Screening crystals that contain magnesium for a target mean nearest-neighbour distance

This entry records a search among 10 crystals that contain magnesium for one with a mean nearest-neighbour distance of 2.209 Å, within 0.030 Å. Candidates are calculated one after another with CHGNet 0.3.0+D3(BJ), using the chgnet package.

Known values of mean atomic mass for the candidates are as follows.

```
candidate,mean atomic mass (u)
MgTe (rock salt),76.0
MgHgI4 (P-4m2),122.1
MgMoN2 (P6_3/mmc),37.1
Mg2PbN2 (P-3m1),56.8
MgZnSeS (P3m1),50.2
Mg2ZnO3 (Immm),27.0
Mg2ZnCdTe4 (P-42m),92.1
MgCl2 (CdI2 type),31.7
Mg3Zn5O8 (Imm2),33.0
MgZn3O4 (Cm),35.6
```

For crystals that contain magnesium, previous results suggest that the mean nearest-neighbour distance is mostly larger when the mean atomic mass is higher, and the candidates are chosen with this in mind. The search starts with MgZn3O4, which gives 1.979 Å. This is too low, so a crystal with a higher mean atomic mass is tried next: Mg2PbN2, whose mean atomic mass is 56.8 u. It gives 2.228 Å. This is the crystal being sought, so the search ends here.